Using PBEsol in Quantum ESPRESSO, I searched for the thickness of a film with (001) faces at which the density of states near the Fermi level of WSi2 (I4/mmm) equals 0.484 states/eV per atom, within a tolerance of 0.040 states/eV per atom. Only the settings 3.9, 7.8, 11.7 and 15.6 Å can be run, and no values in between.

The starting point was 7.8 Å, where the result was 0.618 states/eV per atom. The result is too high, but a single run cannot indicate the direction. A second run at 3.9 Å gave 1.120 states/eV per atom. That moved away from the target, so I turned to 15.6 Å, on the other side, which gave 0.377 states/eV per atom. The target therefore lies between the results at 7.8 Å and 15.6 Å, so the next run was at 11.7 Å, between the two. It gave 0.507 states/eV per atom. With this result the target is met within the tolerance, after four runs.

Below is a table of all the runs mentioned, kept in their original order.

<table>
<tr><th>thickness (Å)</th><th>DOS within 0.2 eV of the Fermi level (states/eV per atom)</th></tr>
<tr><td>7.8</td><td>0.618</td></tr>
<tr><td>3.9</td><td>1.120</td></tr>
<tr><td>15.6</td><td>0.377</td></tr>
<tr><td>11.7</td><td>0.507</td></tr>
</table>